We seek, among 8 crystals of space group P4mm that contain nickel, a crystal with a maximum zone-centre phonon frequency without LO shift of 303 cm⁻¹ to within 1 cm⁻¹. Each candidate is calculated in turn with MEAM, using LAMMPS.

Each candidate's mean atomic mass is known beforehand, as the following table shows.

| candidate | mean atomic mass (u) |
|---|---|
| Fe4CoNi3 | 57.30 |
| MnCo2Ni | 57.87 |
| MnFeNi2 | 57.04 |
| FeCoNi2 | 58.04 |
| Fe3Co3Ni4 | 57.91 |
| MnFeCo3Ni3 | 57.96 |
| Mn3Co3Ni4 | 57.64 |
| CrFeNi2 | 56.31 |

Previous calculations on crystals of space group P4mm that contain nickel indicate that the maximum zone-centre phonon frequency without LO shift is mostly higher where the mean atomic mass is higher. This relation, limited to crystals of space group P4mm that contain nickel, is used to choose the next candidate.

1. We begin with CrFeNi2, for which the calculation gives 271 cm⁻¹.
2. As the last result is too low, we move to FeCoNi2, whose mean atomic mass is higher at 58.04 u, and obtain 304 cm⁻¹.

This meets the target 303 cm⁻¹ within the tolerance, and the search among the crystals concludes after two runs.